Which of these 9 crystals that contain tin reaches a density of 7.4 g/cm³, to within 0.1 g/cm³? To find out, we run PET-OMAD-S calculations in UPET, one crystal after another.

The following table gives the mean atomic mass of each candidate, known before the search starts.

| candidate | mean atomic mass (u) |
|---|---|
| SiSn2Pb5 (R3m) | 162.69 |
| Si3GeSnC3 (Cm) | 38.95 |
| SnC (P6_3mc) | 65.36 |
| Cu3Sn2Bi3 (P4mm) | 131.87 |
| GeSnO4 (I-4m2) | 42.56 |
| GeSnO4 (Pmn2_1) | 42.56 |
| ZrSn3C4 (P-43m) | 61.92 |
| Ge2SnPb2C (I-4m2) | 115.06 |
| Si3Ge4Sn (I-42m) | 61.69 |

Previous results for crystals that contain tin show density mostly increasing with mean atomic mass, so the candidates are chosen with that in mind.

To begin, we calculate Cu3Sn2Bi3 and obtain 10.1 g/cm³. Above target. Going to a lower mean atomic mass, we calculate Si3Ge4Sn (61.69 u) and get 4.5 g/cm³. Too low, so we pick a candidate with a higher mean atomic mass. Ge2SnPb2C has 115.06 u and gives 7.4 g/cm³. Since the value is within the tolerance, this is the crystal the search was meant to find.